Finding the strain along [100] under uniaxial stress that gives Ti2NbWO8 (Immm) the wanted density of states near the Fermi level

For Ti2NbWO8 (Immm), we search for the strain along [100] under uniaxial stress that gives a density of states near the Fermi level of 0.54 states/eV per atom within 0.01 states/eV per atom, calculating each setting with r2SCAN in VASP. Keep in mind that calculations are available only at 0, +1.5, +3 and +4.5 %, so the answer has to be one of these settings.

We start at 0 % and obtain 0.51 states/eV per atom. A value that is too low at an extreme setting leaves only one direction open. Accordingly, +1.5 % was examined next, and it gave 0.54 states/eV per atom. That is close enough to the target of 0.54 states/eV per atom, and the search ends after two runs.